The task is to find, among 9 oxygen vacancies, one whose defect formation energy equals 7.279 eV to within 0.200 eV. Candidates are calculated one after another with r2SCAN+D3(BJ), using VASP 6.6.1. The following table gives the outward shift of the neighbours for every candidate, taken from earlier calculations.

```
candidate  crystal structure                                      defect  mean outward shift of neighbours (Å)
HfO2               CdI2 type                 O vacancy, cell of 26 atoms                                   0.0
BiClO                 P4/nmm                 O vacancy, cell of 23 atoms                                   0.0
Al2CdSnO6              P-3m1  O vacancy (next to 3 Al), cell of 29 atoms                                   0.0
BaP2H4O4                Ccce                 O vacancy, cell of 43 atoms                                  -0.2
ZrO2               CdI2 type                 O vacancy, cell of 26 atoms                                   0.0
Nb2PdS3O3                 Cm   O vacancy (site 2 of 3), cell of 26 atoms                                   0.0
As3H5O10                 P-1   O vacancy (site 2 of 5), cell of 35 atoms                                  -1.0
AgNO2                   Imm2                 O vacancy, cell of 31 atoms                                  -0.4
CdSn5O6                 Pmm2   O vacancy (site 4 of 4), cell of 23 atoms                                  -0.1
```

Previous results for oxygen vacancies reveal that the outward shift of the neighbours and the defect formation energy tend to rise together, those with a larger outward shift of the neighbours mostly having a higher defect formation energy. This helps to narrow the search.

The first calculation, for the O vacancy in AgNO2, yields 2.297 eV. Since the value is too low, the next candidate should have a larger outward shift of the neighbours. The O vacancy in HfO2, with 0.0 Å, gives 7.412 eV. This crystal fulfils the requirement, and no further candidates need to be examined.